The ionisation energy of 10 films with (100) faces is calculated one candidate at a time, with HSE06@PBE in GPAW, until one comes within 0.100 eV of 5.855 eV. The crystal structures were relaxed beforehand with PBE, a different method from the one used for these values. Values of band gap from earlier calculations are available for all candidates and are given below.

| candidate | crystal structure | film | band gap (eV) |
|---|---|---|---|
| Ga5SbP4(100) | Imm2 | 4.0 Å | 2.365 |
| SiO2(100) | P4_12_12 | 5.1 Å | 7.532 |
| In2Se3(100) | Imm2 | 10.4 Å | 1.952 |
| AlBiO3(100) | C2/m | 11.8 Å | 3.661 |
| Al3AsP2(100) | I-4m2 | 9.9 Å | 1.582 |
| AlGa2SbAs2(100) | Imm2 | 4.2 Å | 1.659 |
| TaSi2BiO8(100) | I-4m2 | 6.9 Å | 4.234 |
| Al3B2P5(100) | Imm2 | 5.4 Å | 0.722 |
| YTaO4(100) | P2_1 | 10.3 Å | 4.894 |
| GaAlAs2(100) | P-4m2 | 18.3 Å | 1.601 |

For films with (100) faces, a larger band gap has in earlier results usually been accompanied by a higher ionisation energy. The next candidate was selected accordingly. Al3AsP2(100) is calculated first and gives 5.967 eV. This result is too high, so a crystal with a smaller band gap is taken next: Al3B2P5(100), with 0.722 eV. It gives 5.782 eV. This crystal is therefore the one sought.